## Selection of a crystal by mean nearest-neighbour distance from crystals of space group Cmc2_1

One candidate at a time, r2SCAN+D3(BJ) calculations in the unnamed code give the mean nearest-neighbour distance of 12 crystals of space group Cmc2_1, until one reaches 2.33 Å within 0.04 Å. For all candidates, the mean atomic mass is known beforehand:

| candidate | mean atomic mass (u) |
|---|---|
| Al2InN3 | 35.13 |
| AlHO2 | 15.00 |
| Ga2InN3 | 49.38 |
| GaInS3 | 56.14 |
| K2SeS2 | 44.26 |
| In2Se3 | 93.31 |
| K2S3 | 34.88 |
| PNF2 | 20.74 |
| In2O3 | 55.53 |
| AlGaO3 | 28.94 |
| AlGa2N3 | 34.74 |
| GaInTe3 | 113.47 |

Among crystals of space group Cmc2_1, a higher mean atomic mass has mostly gone with a larger mean nearest-neighbour distance in earlier results. The search uses this as a guide.

The search begins with PNF2, at 1.55 Å. To raise the result, In2O3 is chosen for its higher mean atomic mass of 55.53 u. It gives 2.11 Å. Too low, so we move to a higher mean atomic mass: In2Se3, with 93.31 u, gives 2.60 Å. The value is above the target. A candidate with a lower mean atomic mass, GaInS3 at 56.14 u, gives 2.33 Å. The result is within tolerance, and the search ends with this crystal after four runs.